Task: find the share of Sr replaced by Li at which the density of Sr (fcc) reaches 2.747 g/cm³, within 0.100 g/cm³. Each run calculates the density with PBEsol in Quantum ESPRESSO. Calculations can be run at 0, 25, 50, 75 and 100 % and at no other settings.

Run 1 at 100 %: 0.570 g/cm³. The value from the first run, made at an end of the range, is too low. The settings left all lie on one side. The next run uses 75 % and yields 1.461 g/cm³. From a straight line through the last two results, the target lies near 39 %. At 50 %, the closest available setting, the result is 2.135 g/cm³. Drawing a straight line through the last two runs puts the target at about 27 %. The run at 25 %, nearest to it, gives 2.482 g/cm³. A straight line through the last two runs reaches the target at about 6 %. The nearest available setting, 0 %, gives 2.807 g/cm³. The tolerance is met, which completes the search after five runs.

The following table gives every run in order of execution.

| share replaced (%) | density (g/cm³) |
|---|---|
| 100 | 0.570 |
| 75 | 1.461 |
| 50 | 2.135 |
| 25 | 2.482 |
| 0 | 2.807 |